Using PBEsol in VASP 6.6.1, the effective hole mass is calculated for one candidate after another, in order to find which of 16 crystals of space group R3m that contain selenium reaches 0.11 mₑ within 0.02 mₑ.

For each candidate, the band gap has already been calculated. The values are as follows.

| candidate | band gap (eV) |
|---|---|
| In4CdP4Se | 0.412 |
| Na2Cd3SeS3 | 1.181 |
| Mg4HgSe2S3 | 0.840 |
| TaCu3SeS3 | 1.773 |
| Zn3BeSe4 | 1.648 |
| Mg3BeSeS3 | 2.531 |
| Mg2Zn2Te3Se | 0.613 |
| ZnAlAsSe | 1.327 |
| LaInTeSe | 0.514 |
| Mg3Zn2Se2S3 | 1.958 |
| NbCu3SeS3 | 1.540 |
| LiAlSe2 | 0.753 |
| GePbTeSe | 0.398 |
| MgZn4SeS4 | 1.623 |
| VCu3SeS3 | 0.956 |
| Zn4TeSe3 | 0.456 |

Since earlier results for crystals of space group R3m that contain selenium show that a larger band gap mostly accompanies a larger effective hole mass, this relation serves as a guide in choosing among the candidates.

Starting with MgZn4SeS4, the calculated effective hole mass is 0.40 mₑ. As the value exceeds the target, the next candidate should have a smaller band gap. This is LiAlSe2, at 0.753 eV, which gives 0.63 mₑ. The result for LiAlSe2 moved away from the target, contrary to the rule of thumb. The band gap is therefore not all that determines the result. The search continues. Since the value is too high, a candidate with a smaller band gap is chosen, namely GePbTeSe (0.398 eV). The calculation gives 0.11 mₑ. This crystal therefore satisfies the condition, and the search ends after three runs.